Which of the crystals of space group C2/m has the wanted volume per atom

Question: which of 9 crystals of space group C2/m has a volume per atom of 10.437 Å³, within 0.500 Å³? The volume per atom is calculated with PBE in Quantum ESPRESSO, one candidate at a time. Known mean atomic mass of the candidates:

```
candidate  mean atomic mass (u)
Rh4Ru3                   102.12
HfTaC2                    95.87
Na2VNiO4                  27.45
Bi4SbBrO4                110.16
TaNb2N3                   68.13
ZrHf                     134.86
SiGeSn2                   84.53
BaBiO3                    78.86
Y2ScInN4                  49.20
```

For crystals of space group C2/m, earlier results suggest that the volume per atom is mostly larger where the mean atomic mass is higher, so the choice follows the mean atomic mass.

Starting with SiGeSn2, the calculated volume per atom is 28.643 Å³. The result is too high. Next comes Na2VNiO4, whose mean atomic mass is lower (27.45 u). It gives 10.531 Å³. This crystal fits the target, so the search stops here.